**The strain along [100] under uniaxial stress at which LiBeAs (P4/nmm) reaches a target maximum zone-centre phonon frequency without LO shift**

We look for the strain along [100] under uniaxial stress at which the maximum zone-centre phonon frequency without LO shift of LiBeAs (P4/nmm) reaches 565.3 cm⁻¹ within 0.8 cm⁻¹, and answer this with LDA calculations in VASP. The available settings are -2, -1, 0, +1 and +2 %, and no others.

The first run, at 0 %, gives 571.6 cm⁻¹. To find the direction from a value that is too high, we add a run at -1 %, which yields 575.6 cm⁻¹. A straight line through the last two runs reaches the target at about +1.6 %. The nearest available setting is +2 %, and it gives 563.7 cm⁻¹. Since the results at 0 % and +2 % bracket the target, the next run is at +1 %, between the two. It gives 567.5 cm⁻¹. The target of 565.3 cm⁻¹ lies between the results for +1 % and +2 %, two neighbouring settings, but neither result falls within the tolerance. The closer of the two is +2 %, with 563.7 cm⁻¹. A straight line between both results reaches the target at about +1.6 %.